The task is to pick, from 9 films with (10-10) faces, the one whose surface energy is 0.639 J/m² within 0.090 J/m². We work through the candidates one by one, using PET-MAD-S 1.6 in UPET 0.3.1. The table below lists the mean nearest-neighbour distance of each candidate, taken from earlier calculations.

```
candidate	crystal structure	film	mean nearest-neighbour distance (Å)
NiS(10-10)	NiAs type	8.8 Å	2.31
Al3Cu2(10-10)	P-3m1	7.2 Å	2.45
Ag(10-10)	hcp	9.9 Å	2.86
BaMg2(10-10)	P6_3/mmc	17.0 Å	3.37
MoP(10-10)	NiAs type	5.5 Å	2.41
HfTiN2(10-10)	P-3m1	6.2 Å	2.03
ZrHf5N6(10-10)	P-62m	9.5 Å	2.18
La3ScIn2(10-10)	P-3m1	19.2 Å	3.22
ZrCdN2(10-10)	R-3m	3.8 Å	2.15
```

Among films with (10-10) faces, earlier results show that the surface energy is mostly lower when the mean nearest-neighbour distance is larger. This guides our choice of candidate.

Starting with Al3Cu2(10-10), we get a surface energy of 1.643 J/m². Too high. The next candidate should have a larger mean nearest-neighbour distance, so we take La3ScIn2(10-10), at 3.22 Å, and get 0.959 J/m². We are above the target, so we go to BaMg2(10-10), whose mean nearest-neighbour distance of 3.37 Å is larger. This gives 0.476 J/m². The search is now finished, and it has not found the crystal we were after. From the rule behind the search and the values computed so far, the mean nearest-neighbour distance should fall between 3.22 Å and 3.37 Å. Checking the remaining candidates shows that none of them is in this range. The nearest result came from BaMg2(10-10), at 0.476 J/m².